To find the strain along [11-20] under uniaxial stress at which the band gap of Al3GaO6 (R3) is 4.63 eV, within 0.02 eV, I ran a series of calculations with PBEsol in VASP. I should add that I can only run the calculations at -2, -1, 0, +1 and +2 % and at nothing in between.

My starting point was 0 %, and the result there was 4.77 eV. This was above the target, but with only one run I could not tell which direction to take, so I tried +2 % next and got 4.59 eV.

I then tried +1 %, between 0 % and +2 %, since the target lies between the results at those two settings. The result was 4.69 eV. No setting reached the target in the end. +1 % and +2 % are neighbours among the available settings, and 4.63 eV lies between their results, yet neither result falls within the tolerance. The closer of the two is +2 %, with 4.59 eV, and a straight line between them reaches the target at about +1.6 %.

All of the runs described so far are listed below, from first to last.

```
strain (%),band gap (eV)
0,4.77
2,4.59
1,4.69
```